The aim was an effective electron mass of 0.333 mₑ for Al5GaAs6 (Pmm2), to within 0.001 mₑ, by adjusting the biaxial strain in the (001) plane. The calculations used PBE in GPAW. Please keep in mind that only -3, -1.5, 0, +1.5 and +3 % can be computed. Intermediate settings are not accessible.

At 0 %, the calculation gives 0.117 mₑ. The value is below the target. Since one point does not indicate the direction, I tried +3 % next, which gave 0.085 mₑ. That moved away from the target. Going in the opposite direction, to -1.5 %, gave 0.333 mₑ. The search ends here, with 0.333 mₑ at -1.5 %, after three runs.